Target minimum optical phonon frequency among crystals of space group Cmc2_1

Goal: a minimum optical phonon frequency of 101.1 cm⁻¹, within 4.0 cm⁻¹, among 8 crystals of space group Cmc2_1. One candidate per run, calculated with PBE in VASP.

Each candidate's bulk modulus, as obtained in earlier calculations, is given here.

| candidate | bulk modulus (GPa) |
|---|---|
| Si2P2O | 38.05 |
| Ge2N2O | 80.47 |
| CsKTe3 | 11.14 |
| Si2As2O | 32.23 |
| Ti2N2O | 101.28 |
| Si2N2O | 132.45 |
| Al2InN3 | 168.68 |
| Al3PN2 | 141.27 |

Earlier results for crystals of space group Cmc2_1 indicate that those with a higher bulk modulus mostly have a higher minimum optical phonon frequency, and the search uses this.

Run 1: CsKTe3, giving 27.9 cm⁻¹. Next, with a higher bulk modulus: Ge2N2O (80.47 GPa), giving 136.2 cm⁻¹. To lower the result, Si2P2O is tried, with a lower bulk modulus of 38.05 GPa. It gives 101.6 cm⁻¹. The crystal therefore meets the target 101.1 cm⁻¹, which completes the search.